This search asks which share of N replaced by C gives ZrN (rock salt) a longitudinal speed of sound of 7.7 km/s, with a tolerance of 0.1 km/s. The answer comes from a series of calculations with MACE-MPA-0 in MACE 0.3.16. Only 0, 25, 50, 75 and 100 % are available as settings for the runs, and any answer must be chosen from among them.

A first run at 25 % gives us 8.0 km/s. This is too high, but from a single run we cannot yet tell which way to go, so we make a second run at 75 %. It gives 8.8 km/s. If we draw a straight line through the two most recent results, it meets the target near 6 %. We therefore run at 0 %, the closest available setting, and get 7.7 km/s. That result is close enough to the target, 7.7 km/s, and the search ends after three runs.